The shear modulus of 13 crystals of space group P-4m2 is not yet known. One with 44 GPa, within 1 GPa, is wanted. They are calculated one at a time with PET-MAD-S 1.6 in UPET. Earlier calculations give the mean nearest-neighbour distance for each candidate. They are listed below.

| candidate | mean nearest-neighbour distance (Å) |
|---|---|
| SiSn2Pb | 2.7130 |
| KYCdN2 | 2.4647 |
| Ga3AlAs4 | 2.4553 |
| Al3InSb4 | 2.6973 |
| TiSiC2 | 1.9364 |
| SiGe2Sn | 2.4871 |
| SiSn3 | 2.6900 |
| Pb3C | 2.5644 |
| Al2AsP | 2.4038 |
| CsYCdN2 | 2.5144 |
| ZnCdSe2 | 2.5152 |
| MgZnO2 | 1.9701 |
| RbYCdN2 | 2.4888 |

Among crystals of space group P-4m2, those with a larger mean nearest-neighbour distance mostly have a lower shear modulus. Earlier results show this. The search uses it. The first calculation, for Al3InSb4, gives 24 GPa. The value is too low. So the next pick is Ga3AlAs4, whose mean nearest-neighbour distance is smaller, at 2.4553 Å. It gives 40 GPa. Joining the last two results with a straight line gives a target mean nearest-neighbour distance of about 2.3948 Å. Next is Al2AsP, the closest left at 2.4038 Å. It gives 44 GPa. This crystal matches the target. The search ends after three runs.